Which of 11 crystals of space group R3m has a minimum optical phonon frequency of 93.46 cm⁻¹, within 5.00 cm⁻¹? The minimum optical phonon frequency is calculated for one candidate at a time with PBE in Quantum ESPRESSO 7.5. Earlier calculations give the mean nearest-neighbour distance of each candidate:

\begin{tabular}{lr}
\hline
candidate & mean nearest-neighbour distance (Å) \\
\hline
MgZnSe2 & 2.5081 \\
MgHgSe2 & 2.6310 \\
CsClO3 & 1.8727 \\
ZnHgS2 & 2.4146 \\
B2PN & 1.6938 \\
Mg2ZnCdO4 & 2.1747 \\
MgZn4S5 & 2.3639 \\
MgCdSe2 & 2.6264 \\
RbBrO3 & 1.9733 \\
BaTiO3 & 2.0545 \\
InAlSb2 & 2.7349 \\
\hline
\end{tabular}

Trend from earlier results, limited to crystals of space group R3m: larger mean nearest-neighbour distance, mostly lower minimum optical phonon frequency. Candidates are picked accordingly.

For MgZnSe2, the first candidate, the minimum optical phonon frequency comes out as 53.46 cm⁻¹. This is too low, so the next candidate has a smaller mean nearest-neighbour distance: MgZn4S5, with 2.3639 Å. It gives 43.82 cm⁻¹. MgZn4S5 does not follow the rule of thumb: its result moved away from the target. Other factors besides mean nearest-neighbour distance play a part. To bring the value up, Mg2ZnCdO4 is taken next, with a smaller mean nearest-neighbour distance of 2.1747 Å. It gives 90.40 cm⁻¹. This is the crystal sought, and the search ends.